This entry seeks the strain along [001] under uniaxial stress at which In6AsP5 (Cm) has a uniaxial stress of 1.0 GPa. A deviation of 0.2 GPa is accepted. The runs use PBEsol in GPAW. Only the settings -2, -1, +1 and +2 % are available for runs.

The first run, at -2 %, gives -1.7 GPa. It is known that more stretching needs more tensile stress. The value reached so far is too low. The next run therefore uses +1 %. Its result is 0.9 GPa. This is close enough to the target. No further runs are needed.